Search for a target density of states at the Fermi level among crystals that contain tantalum

The search seeks, among 14 crystals that contain tantalum, one with a density of states at the Fermi level of 0.78 states/eV per atom to within 0.03 states/eV per atom, calculating each candidate in turn with PBEsol in VASP.

The table lists the volume per atom of each candidate as obtained in earlier calculations.

| candidate | structure | volume per atom (Å³) |
|---|---|---|
| Ta3Ir3SiGe2 | P-6 | 15.16 |
| HfTaC2 | R-3m | 11.52 |
| TaN | P-62m | 11.24 |
| TaSi2 | fluorite | 17.98 |
| ZrTaPb2O6 | Fm-3m | 13.74 |
| TaWCN | Cm | 10.53 |
| Ta3Co3SiGe2 | P-6 | 13.51 |
| TaAlW | P-6m2 | 16.55 |
| HfTaNi2 | P4/mmm | 14.78 |
| TaSiC2 | P6_3mc | 12.17 |
| TaAlRu2 | Heusler | 14.36 |
| TaSi2 | P6/mmm | 14.46 |
| TaMoC2 | R-3m | 10.57 |
| TaPb2BiO6 | P4/mmm | 15.01 |

For crystals that contain tantalum, earlier results indicate that the density of states at the Fermi level mostly rises with the volume per atom: a larger volume per atom usually means a higher density of states at the Fermi level. This informs the selection. For HfTaC2, the first candidate, the density of states at the Fermi level comes out as 0.28 states/eV per atom. To raise the result, TaPb2BiO6, with a larger volume per atom of 15.01 Å³, is calculated next: 0.19 states/eV per atom. Against the rule of thumb, TaPb2BiO6 lies further from the target, a sign that volume per atom is not all that counts. Since the value is too low, TaAlW follows, with its larger volume per atom of 16.55 Å³. The result is 0.62 states/eV per atom. A straight line through the last two results puts the target at a volume per atom of about 17.12 Å³. Of those left, TaSi2 (fluorite) comes nearest (17.98 Å³) and gives 0.80 states/eV per atom. This meets the target of 0.78 states/eV per atom within the tolerance, so the crystal is the one looked for.